Aim: find the biaxial strain in the (001) plane at which the minimum direct gap of BaSrZr2O6 (P4/mmm) reaches 3.92 eV, within 0.01 eV. Calculations with r2SCAN in VASP 6.6.1 answer this. Calculations can be done at 0, +1, +2 and +3 % and at no other setting.

The search starts at 0 %. The result is 4.08 eV. The first run used a setting at one end of the range. Its value was too high. Only settings on one side remain. The next run uses +2 %. It gives 3.92 eV. This matches 3.92 eV within the tolerance. The search stops after two runs.